The aim is to find, among 13 crystals of space group P4/mmm, one with a density of 2.01 g/cm³ to within 0.40 g/cm³. Each candidate was calculated in turn with PBE in VASP.

For all candidates the mean atomic mass is already available:

```
candidate  mean atomic mass (u)
CsHgS                       122
SrTiC                        49
BaPbH                       115
Mg3O2                        21
Y5ZnTl2Sn                   115
Al3Cl                        29
CsLa5                       138
Zr3W4Se                     136
CaMgB5                       17
SnPb5Se6                    136
Hf3Ta2F                     153
CaC                          26
ZrGa2S2                      59
```

For crystals of space group P4/mmm, earlier results show that a higher mean atomic mass mostly goes with a higher density. The choice of candidate follows this. The first candidate is CsHgS, with a density of 4.22 g/cm³. Too high. A lower mean atomic mass should help, so BaPbH (115 u) comes next, giving 5.08 g/cm³. The result for BaPbH moved away from the target, against the rule of thumb, so the mean atomic mass is not all that counts. The search continues. Since the value is too high, ZrGa2S2 is tried next for its lower mean atomic mass of 59 u. It gives 3.53 g/cm³. The value is too high, so the next candidate, CaC, has a lower mean atomic mass (26 u). It yields 2.86 g/cm³. The result is above the target, so we moved to CaMgB5, whose mean atomic mass is lower at 17 u. It gives 2.40 g/cm³. That identifies the crystal sought, and no further candidates are needed.